The question addressed here is at which biaxial strain in the (0001) plane the strain normal to the plane of ZnGeN2 (R3m) reaches -0.4 %, within 0.1 %. It is answered by PW91 calculations in SIESTA. Runs can be performed at -1.6, -0.8, +0.8 and +1.6 % and at no other settings.

The initial run is made at -0.8 % and yields 0.4 %. The current value is too high. It is known that a crystal that is stretched in a plane usually gets thinner across it. The search therefore moves to +1.6 %, which yields -0.8 %. A straight line through the last two runs reaches the target at about +0.80 %. The nearest available setting, +0.8 %, gives -0.4 %. This value meets the target of -0.4 % within the tolerance, and no further run is needed.